Which of 10 crystals of three elements has a minimum direct gap within 0.100 eV of 3.798 eV? Candidates are calculated one by one with PBE in VASP.

The table lists the formation energy of each candidate, taken from earlier calculations.

<table>
<tr><th>candidate</th><th>formation energy (eV/atom)</th></tr>
<tr><td>Pb3TeSe2 (C2/c)</td><td>-0.5043</td></tr>
<tr><td>NaTlCl2 (R-3m)</td><td>-1.4172</td></tr>
<tr><td>LiAg3I4 (C2/m)</td><td>-0.5248</td></tr>
<tr><td>Ge4SnTe5 (I4/mmm)</td><td>-0.0982</td></tr>
<tr><td>Na3BiO4 (I-42m)</td><td>-1.3037</td></tr>
<tr><td>NaLi3H4 (Pmmm)</td><td>-0.3183</td></tr>
<tr><td>CaPbS2 (P4/mmm)</td><td>-1.3323</td></tr>
<tr><td>PbSnS3 (R3m)</td><td>-0.3414</td></tr>
<tr><td>SiGeO4 (Pmma)</td><td>-2.1364</td></tr>
<tr><td>Sc3GaO6 (R-3)</td><td>-3.0773</td></tr>
</table>

The candidates are crystals of three elements. For such crystals of three elements, earlier results link a higher formation energy with a smaller minimum direct gap in most cases. The choice relies on this link. The first candidate is Ge4SnTe5, with a minimum direct gap of 0.210 eV. To bring the value up, SiGeO4 is calculated next, with a lower formation energy of -2.1364 eV/atom. It yields 3.819 eV. With this result the target of 3.798 eV is met, and the search stops after two runs.